Which of the crystals that contain aluminium has the Debye temperature we are after?

Which of 10 crystals that contain aluminium has a Debye temperature of 788 K, within 20 K? We calculate the Debye temperature with SevenNet-0+D3(BJ) in SevenNet, one candidate at a time.

The table below lists the volume per atom for each candidate, taken from earlier calculations.

| candidate | structure | volume per atom (Å³) |
|---|---|---|
| Sc4AlN5 | C2/m | 10.61 |
| AlIn2PN2 | Cm | 16.93 |
| AlGa4As4P | R3m | 22.28 |
| Al2BiAs | P-4m2 | 26.74 |
| Sc4AlN5 | R-3m | 10.54 |
| AlInO3 | R3 | 10.62 |
| ZnAlAsSe | R3m | 22.64 |
| Al5As4P | R3m | 22.22 |
| ScAlIn2O6 | C2/m | 11.20 |
| AlGa3In2P6 | P3m1 | 21.85 |

Earlier results for crystals that contain aluminium show that those with a larger volume per atom mostly have a lower Debye temperature. We use this to guide the choice. The first candidate is Al5As4P, and its Debye temperature comes out as 372 K. Too low. Next is Sc4AlN5 (C2/m), whose volume per atom is smaller, at 10.61 Å³. Its result is 788 K. This lies within the tolerance of the target, so we have found our crystal.